We have 8 films with (001) faces that contain molybdenum. We want one with a net spin moment per atom of 1.0 μB, give or take 0.1 μB. Each candidate is calculated separately with PBE in Quantum ESPRESSO.

Earlier calculations already give the density of states near the Fermi level for each candidate. The table shows them.

```
candidate        crystal structure                     film  DOS within 0.2 eV of the Fermi level (states/eV per atom)
Cs2Mo(001)                    Pnma                   12.6 Å                                                      0.938
FeWMo(001)                       –   13 Å, W at the surface                                                      0.863
FeCo2Ni2Mo(001)                  –  12 Å, Mo at the surface                                                      1.153
Fe2MoB4(001)                  Immm                   18.9 Å                                                      0.522
FeReMo(001)                      –  13 Å, Re at the surface                                                      0.990
CrMoSiGe(001)                 P2_1                    9.7 Å                                                      0.647
FeMo2(001)                    Fmmm                    6.4 Å                                                      1.025
FeMo2As3(001)                    –  10 Å, Fe at the surface                                                      0.798
```

Here is a rule of thumb for films with (001) faces that contain molybdenum. When the density of states near the Fermi level is higher, the net spin moment per atom is mostly larger, too. Earlier results support this, and we use it to choose.

1. First up is FeWMo(001), which gives 0.7 μB.
2. Below target. We go to FeReMo(001), with its higher density of states near the Fermi level of 0.990 states/eV per atom, and get 0.8 μB.
3. Too low. We move to FeMo2(001), whose density of states near the Fermi level is higher at 1.025 states/eV per atom. That gives 0.8 μB.
4. The value is below the target. Next comes a crystal with a higher density of states near the Fermi level: FeCo2Ni2Mo(001), at 1.153 states/eV per atom. Its result is 1.0 μB.

This meets 1.0 μB within the tolerance. So the search has found its crystal.